At which biaxial strain in the (001) plane does InNi2Sn (Heusler) attain a strain normal to the plane of 1.184 % (tolerance 0.300 %)? This is addressed with PBE calculations performed in CP2K. Calculations are available only at the following settings: -2, -1, +1 and +2 %.

The search starts at -2 %, giving 2.869 %. It is known that a crystal that is stretched in a plane usually gets thinner across it. As the value so far is too high, the search moves to +1 %, which gives -1.279 %. The linear estimate is -0.8 %. The nearest setting, -1 %, is calculated next and gives 1.390 %. This lies within the tolerance, and the search ends.